Which pressure gives Sc2TiBiO6 (R32) a density of 5.913 g/cm³, to within 0.010 g/cm³? Calculations with PET-OMat-S in UPET are used to find out. Consider only 0, 2, 4 and 6 GPa, since runs at any other setting are not possible here.

The first run, at 0 GPa, gives 5.747 g/cm³. With the value too low, the next setting is chosen on the side indicated by the fact that pressure raises the density. This is 4 GPa, and the result is 5.920 g/cm³. This meets the target: at 4 GPa the value is 5.920 g/cm³. The search took two runs.